Find the strain along [11-20] under uniaxial stress that brings the transverse strain of TiW2MoS8 (P3m1) to -0.6 % within 0.1 %. Calculations use PBE+D3(BJ) in VASP 6.6.1. Only -3, -1.5, +1.5 and +3 % may be used as settings for the runs.

Run 1 at +1.5 %: -0.3 %. At present the value is too high. It is known that a crystal that is stretched in one direction usually shrinks across it, so the search moves to +3 %. This gives -0.6 %. The result agrees with the target of -0.6 % within the tolerance, so no further runs are needed.